The question here is which of 13 crystals that contain oxygen has a minimum direct gap of 0.4 eV, within 0.1 eV. The minimum direct gap is calculated for one candidate at a time with revPBE+D3(BJ) in CP2K. The geometries entering the workflow had already been relaxed using PBE, not the method of the property calculations.

Already known for every candidate, the mean atomic mass is given in the following table.

<table>
<tr><th>candidate</th><th>structure</th><th>mean atomic mass (u)</th></tr>
<tr><td>SrSnO3</td><td>Pnma</td><td>51</td></tr>
<tr><td>Cu2PbO2</td><td>C2/c</td><td>73</td></tr>
<tr><td>Mg5ZnO6</td><td>C2/m</td><td>24</td></tr>
<tr><td>Mg6ZnO7</td><td>R-3m</td><td>23</td></tr>
<tr><td>SrCdTeO</td><td>Cmcm</td><td>86</td></tr>
<tr><td>Zn3CdO4</td><td>Pm</td><td>47</td></tr>
<tr><td>SrHgTeO</td><td>Cmcm</td><td>108</td></tr>
<tr><td>NaHO</td><td>Cmcm</td><td>13</td></tr>
<tr><td>SrMgTeO</td><td>Cmcm</td><td>64</td></tr>
<tr><td>AlGaO3</td><td>R-3</td><td>29</td></tr>
<tr><td>Sb2AsPO10</td><td>C2</td><td>36</td></tr>
<tr><td>LaGaO3</td><td>R-3c</td><td>51</td></tr>
<tr><td>GaInO3</td><td>C2/m</td><td>47</td></tr>
</table>

For crystals that contain oxygen, a higher mean atomic mass has mostly been found together with a smaller minimum direct gap in earlier results. The search uses this to decide which candidate to calculate next.

The first calculation, for SrHgTeO, yields 0.2 eV. With the last result too low, Cu2PbO2 is chosen next for its lower mean atomic mass of 73 u. Its calculation gives 0.7 eV. A linear estimate based on the last two results points to a mean atomic mass of about 94 u, so SrCdTeO, whose mean atomic mass of 86 u is nearest among those left, is calculated next. It gives 0.4 eV. The result matches the target of 0.4 eV within the tolerance, so the search stops with this crystal.